We look for the pressure at which Hf2GeO6 (C222) has a lattice parameter a of 5.946 Å, within 0.006 Å, and run PBEsol calculations in VASP to find it. Runs exist only at the following settings: 0, 0.5, 1 and 2 GPa.

The first run, at 2 GPa, gives 5.933 Å. Because the value is too low and pressure usually shortens the lattice parameters, the search chooses 0.5 GPa next. That run returns 5.979 Å. Since the results at 0.5 GPa and 2 GPa bracket the target, we run at 1 GPa, which lies in between, and obtain 5.964 Å. The search ends without a match. The target of 5.946 Å lies between the results for the neighbouring settings 1 GPa and 2 GPa, yet both miss the tolerance. Of the two, 2 GPa comes closest with 5.933 Å. Linear interpolation puts the target at roughly 1.58 GPa.

The table below lists every run described above, in the order we made them.

| pressure (GPa) | a (Å) |
|---|---|
| 2 | 5.933 |
| 0.5 | 5.979 |
| 1 | 5.964 |